Using the unnamed code with r2SCANh, 14 crystals of three elements are screened one at a time for a minimum direct gap of 1.74 eV, within 0.10 eV. Before these calculations, all structures were relaxed using PBE.

Each candidate's mean atomic mass is available beforehand, as listed here.

| candidate | structure | mean atomic mass (u) |
|---|---|---|
| Zr3TiO8 | I-42m | 37.5 |
| LaNbO4 | I4_1/a | 49.3 |
| ZrTi3O8 | C222 | 30.2 |
| ScGaN2 | R-3m | 35.7 |
| ZnSnO3 | R3c | 46.4 |
| Zn4SeS3 | P3m1 | 54.6 |
| ScAlN2 | R-3m | 25.0 |
| ScInN2 | R-3m | 46.9 |
| Zr2TiO6 | Immm | 36.3 |
| PdSeS | Pca2_1 | 72.5 |
| Cd4SeS3 | P3m1 | 78.1 |
| GaAlN2 | Cm | 31.2 |
| GaPO4 | P3_121 | 27.4 |
| NaLiTe | P4/nmm | 52.5 |

Within crystals of three elements, the mean atomic mass and the minimum direct gap have tended to move in opposite directions: those with a higher mean atomic mass mostly have a smaller minimum direct gap. This informs the choice.

1. Zr3TiO8 was calculated first and gives 4.84 eV.
2. Too high. Moving to a higher mean atomic mass, the next candidate is PdSeS (72.5 u), which gives 1.92 eV.
3. On a linear estimate, the target corresponds to a mean atomic mass of about 74.7 u. Running Cd4SeS3, the closest remaining candidate at 78.1 u, gives 1.70 eV.

Result within tolerance: Cd4SeS3, with 1.70 eV. Runs made: three runs.